In this example we had 13 crystals with the antifluorite structure and wanted to find one with an elastic constant C11 of 103 GPa, within 3 GPa. We calculated the elastic constant C11 with PET-OMat-S in UPET 0.3.1, one candidate at a time. For each candidate, the volume per atom was available from earlier calculations, and we gathered these values into the table below.

```
candidate	volume per atom (Å³)
Rb2S	40.1
Cd2Pt	22.5
K2S	34.7
Hg2Pt	23.2
Ca2Ge	31.2
In2Si	26.0
Al2Au	18.5
Mg2Pb	27.5
Ca2Sn	36.1
Cs2S	46.5
Ag2Pb	25.5
Mg2Ge	22.0
Zn2Pt	17.8
```

We used a trend seen in earlier results for crystals with the antifluorite structure: those with a larger volume per atom mostly had a lower elastic constant C11. This guided which candidate we picked.

Our first calculation was for Zn2Pt, which gave 114 GPa. Since the value was too high, the next candidate needed a larger volume per atom. We took Mg2Ge (22.0 Å³), which gave 104 GPa. This crystal met the target of 103 GPa within the tolerance, so we stopped.